Which biaxial strain in the (0001) plane gives MoTeSe (P-6m2) a density of 7.430 g/cm³, to within 0.020 g/cm³? Runs with PET-OMat-S+D3(BJ) in UPET 0.3.1 settle the question. Only the settings -1, 0, +1 and +2 % are available for runs.

Run one uses −1 % and returns 7.784 g/cm³. So far the result is too high. We know that stretching a crystal usually lowers its density. This tells us which side to search, and the next run uses +1 %, which gives 7.557 g/cm³. A straight line through the last two runs reaches the target at about +2.1 %. The nearest available setting is +2 %, which gives 7.443 g/cm³. With this result the search is complete.